The goal is a formation energy of -0.5682 eV/atom, within 0.0600 eV/atom, among 14 crystals that contain gallium. Each candidate is calculated in turn, using PBEsol in VASP 6.6.1.

Known values of the mean nearest-neighbour distance, taken from earlier calculations, are given for all candidates in the table.

| candidate | structure | mean nearest-neighbour distance (Å) |
|---|---|---|
| GaAl3As4 | Pmm2 | 2.457 |
| GaAl3N4 | Pmm2 | 1.900 |
| GaCo2NiN | P4/mmm | 2.001 |
| Al3Ga3As4N2 | P3m1 | 2.190 |
| AlGa3In2P6 | P3m1 | 2.388 |
| LaSc6GaN8 | C2/m | 2.152 |
| GaIn2AsP2 | Cc | 2.434 |
| AlGa10InSb8As4 | P1 | 2.546 |
| GaTlSeO | Pmm2 | 2.206 |
| Sc2GaInS6 | P-6m2 | 2.484 |
| Ga2InAs3 | I-4m2 | 2.492 |
| Ga3NO3 | P6_3/m | 1.854 |
| V2AlGaO8 | P-1 | 1.798 |
| GaIn2Sb2As | I-4m2 | 2.661 |

For crystals that contain gallium, earlier results mostly pair a larger mean nearest-neighbour distance with a higher formation energy. Candidates are picked with this in mind.

For GaIn2AsP2, the first candidate, the result is -0.2456 eV/atom. Above target, so we choose a smaller mean nearest-neighbour distance. AlGa3In2P6 (2.388 Å) gives -0.3277 eV/atom. With the result too high, we turn to GaTlSeO, which has a smaller mean nearest-neighbour distance (2.206 Å). Result: -0.8488 eV/atom. The search ends without a match. Going by the results so far and the rule that guided the search, the wanted crystal should have a mean nearest-neighbour distance between 2.206 Å and 2.388 Å, but none of the untried candidates falls in that range. The closest result came from AlGa3In2P6, at -0.3277 eV/atom.